# Matching a required minimum direct gap within crystals that contain selenium

We search 12 crystals that contain selenium for a minimum direct gap of 0.70 eV within 0.05 eV, running rSCAN in GPAW 26.7.0 on one candidate after another. The structures are relaxed with r2SCAN+D3(BJ) first and then used as they are. The following table gives the mean atomic mass of every candidate.

\begin{tabular}{lrr}
\hline
candidate & structure & mean atomic mass (u) \\
\hline
GaIn3Se4 & Pm & 91.3 \\
In2TeSe & Cm & 109.1 \\
Al8Te3Se3S2 & Pm & 56.2 \\
Ga2TeSe & P-6m2 & 86.5 \\
Al2TeSe & R3m & 65.1 \\
Bi3SbTe4Se2 & Pm & 141.7 \\
Al2TeSe & P-6m2 & 65.1 \\
CdSe & wurtzite & 95.7 \\
Ga8Te3Se3S2 & Pm & 77.6 \\
Bi2Se3 & R-3m & 131.0 \\
Sc3SbTe4Se2 & Pm & 92.5 \\
In8Te3Se3S2 & Pm & 100.1 \\
\hline
\end{tabular}

For crystals that contain selenium, earlier results link a higher mean atomic mass to a smaller minimum direct gap in most cases, and the search follows this trend.

We start with Bi3SbTe4Se2, which gives 0.42 eV. To raise the value, we pick a crystal with a lower mean atomic mass, Bi2Se3 at 131.0 u. It gives 0.59 eV. That is too low, so the next candidate has a lower mean atomic mass: In2TeSe, at 109.1 u. It gives 0.67 eV. In2TeSe meets the target with 0.67 eV, after three runs.